At which pressure does CsPbBr2Cl (P4/mmm) have a mean nearest-neighbour distance of 3.1638 Å? A deviation of up to 0.0050 Å is accepted. The search uses PBE calculations run in GPAW. Calculations can be performed at 0, 0.5, 1, 1.5 and 2 GPa and at no other setting.

The search starts at 0 GPa. The result is 3.1729 Å.
The last result was too high. It follows from physics that pressure usually brings the atoms closer together. The search accordingly proceeds to 0.5 GPa. The run gives 3.1481 Å.
The settings 0 GPa and 0.5 GPa are neighbours in the range. The target of 3.1638 Å lies between their results. Neither result is within the tolerance. The closer one is 0 GPa, with 3.1729 Å. A straight line between the two results reaches the target at about 0.18 GPa.